# Which share of Cd replaced by Zn gives CdS (wurtzite) the wanted volume per atom

I looked for the share of Cd replaced by Zn at which the volume per atom of CdS (wurtzite) comes to 25.031 Å³, within 0.300 Å³, using SevenNet-0 in SevenNet. Runs are possible only at 0, 16.7, 66.7, 83.3 and 100 %.

Starting at 66.7 % gives 22.044 Å³. Since the result is too low and a single run shows no direction, I ran 100 % next. It gives 20.265 Å³. A linear estimate through the last two runs gives about 11 %. 16.7 % is the nearest setting there, with 25.178 Å³. That is within the tolerance of the target, so the search ends here.

The table lists every run from the steps above, in order.

\begin{tabular}{lr}
\hline
share replaced (\%) & volume per atom (Å³) \\
\hline
66.7 & 22.044 \\
100 & 20.265 \\
16.7 & 25.178 \\
\hline
\end{tabular}